Among 9 crystals that contain tellurium, we look for a minimum direct gap of 0.651 eV, within 0.060 eV. Calculations with PBE+D3 in Quantum ESPRESSO 7.5 handle one candidate at a time. The crystal structures were relaxed beforehand with PBE. We already know the mean atomic mass of all candidates. Here it is:

\begin{tabular}{lrr}
\hline
candidate & structure & mean atomic mass (u) \\
\hline
Mg4Te3Se & Cm & 69.87 \\
ZnCdTeSe & R3m & 96.09 \\
ZnPbTeSe & R3m & 119.79 \\
CdTe & wurtzite & 120.00 \\
KSrLaTeO6 & F-43m & 48.92 \\
CdTe & zinc blende & 120.00 \\
K2Te & antifluorite & 68.60 \\
Zn4HgTeSe4 & Imm2 & 90.56 \\
MgCdTe2 & P-4m2 & 97.98 \\
\hline
\end{tabular}

Earlier results for crystals that contain tellurium show a pattern. Those with a higher mean atomic mass mostly have a smaller minimum direct gap. That helps steer the search.

1. First up is ZnPbTeSe, with a result of 1.445 eV.
2. That is too high, so the next candidate should have a higher mean atomic mass. The choice is CdTe (wurtzite), whose mean atomic mass is 120.00 u. It gives 0.605 eV.

This crystal is the one the search was looking for.